Suppose a mean nearest-neighbour distance of 2.0900 Å is required, within 0.0300 Å. Which of 13 crystals that contain tantalum provides it? We calculate candidates one at a time, using UPET with PET-OMat-S. The candidates, with their known mean atomic mass, are:

| candidate | structure | mean atomic mass (u) |
|---|---|---|
| TaNbRu9W | P3m1 | 114 |
| TaAlO4 | Pbcn | 45 |
| TaNbAs2 | Pmm2 | 106 |
| ScTaGe2S6 | Fm-3m | 56 |
| TaCo2Ag | Heusler | 102 |
| Ta2NbVO10 | Cm | 48 |
| ZrTaRuN3 | P-6 | 69 |
| TiTaNb2O8 | Cm | 45 |
| Ta2WCN2 | Pm | 98 |
| TiTa3 | Cmmm | 148 |
| Li2TaSbO6 | R-3 | 41 |
| Ta3NbP4 | Pmm2 | 95 |
| TaW | Amm2 | 182 |

Among crystals that contain tantalum, earlier results show that the mean nearest-neighbour distance is mostly larger where the mean atomic mass is higher. This rule guides the search.

To start, we take TaAlO4, which gives 1.9051 Å. To bring the value up, the next candidate has a higher mean atomic mass: ZrTaRuN3 (69 u). It returns 2.1190 Å. So ZrTaRuN3 is the answer, with 2.1190 Å, found after two runs.